How I picked one of the crystals of space group Cm for its bulk modulus

Which of 10 crystals of space group Cm has a bulk modulus of 243 GPa, within 8 GPa? I worked through them one at a time with PET-OMat-S calculations in UPET 0.3.1. The table below lists the mean nearest-neighbour distance of every candidate, as known from earlier calculations.

| candidate | mean nearest-neighbour distance (Å) |
|---|---|
| Sc2FeSbO6 | 1.9450 |
| AlGa6In5Sb9As3 | 2.6523 |
| FeCo2NiB2 | 2.1218 |
| ZrTi2V2N5 | 2.0444 |
| Zn2Cd6Se5S3 | 2.5400 |
| GeSn2C | 2.3695 |
| Zn3Al3As2PS3 | 2.3643 |
| Bi2Sb2Te3Se3 | 2.9422 |
| Ga4AsP3 | 2.3957 |
| Zn4CdSe2S3 | 2.4040 |

Earlier results for crystals of space group Cm suggest that the bulk modulus is mostly lower when the mean nearest-neighbour distance is larger. That guided my choice.

1. The first candidate is Zn3Al3As2PS3, and its bulk modulus comes out as 67 GPa.
2. To bring the value up, ZrTi2V2N5 is chosen for its smaller mean nearest-neighbour distance (2.0444 Å). Result: 246 GPa.

So this crystal is the answer, after two runs.